This entry identifies which of 12 crystals that contain sulfur has a maximum zone-centre phonon frequency without LO shift of 186.57 cm⁻¹, within 10.00 cm⁻¹. It calculates the maximum zone-centre phonon frequency without LO shift for one candidate at a time with MACE-MPA-0 in MACE.

The following table gives the mean nearest-neighbour distance of each candidate from earlier calculations.

| candidate | mean nearest-neighbour distance (Å) |
|---|---|
| CaMnS3 (P6_3mc) | 2.4380 |
| Zr2V2SeS7 (Cm) | 2.4139 |
| Co3PtGeS2 (R-3m) | 2.2886 |
| Sr2TaS2O2 (Imm2) | 2.3468 |
| La3Sb2S (P-3m1) | 3.1362 |
| Mg2BeSeS2 (P3m1) | 2.3270 |
| Sr2PtSO6 (I4/m) | 1.9493 |
| PdPtS2 (P2/m) | 2.3425 |
| Sc2GaInS6 (P-6m2) | 2.5099 |
| ZrTiGe2S8 (Immm) | 2.3880 |
| MnPbS3 (P6_3mc) | 2.4726 |
| KNbSO2 (P4mm) | 2.2313 |

Earlier results for crystals that contain sulfur show that those with a larger mean nearest-neighbour distance mostly have a lower maximum zone-centre phonon frequency without LO shift. This guides the choice of candidates.

CaMnS3 comes first and gives 348.60 cm⁻¹. The value is too high, so Sc2GaInS6, with a larger mean nearest-neighbour distance of 2.5099 Å, comes next and gives 384.53 cm⁻¹. Against the rule of thumb, Sc2GaInS6 lands further from the target. The mean nearest-neighbour distance is not all that counts. Since the value lies above the target, the search picks La3Sb2S, whose mean nearest-neighbour distance of 3.1362 Å is larger. It gives 190.09 cm⁻¹. With this match, the search concludes after three runs.